I wanted to find the share of Y replaced by Al at which the formation energy of Y3Sc4N7 (C2/m) reaches -1.64 eV/atom, within 0.01 eV/atom, using PBE calculations in VASP. In this setup, runs are possible only at 0, 33.3, 66.7 and 100 %.

I started at 66.7 % and obtained -1.54 eV/atom.

With the value too high and only one run done, I chose 33.3 % as a probe. It gave -1.64 eV/atom.

The result lies within the tolerance of the target, so no further runs are needed.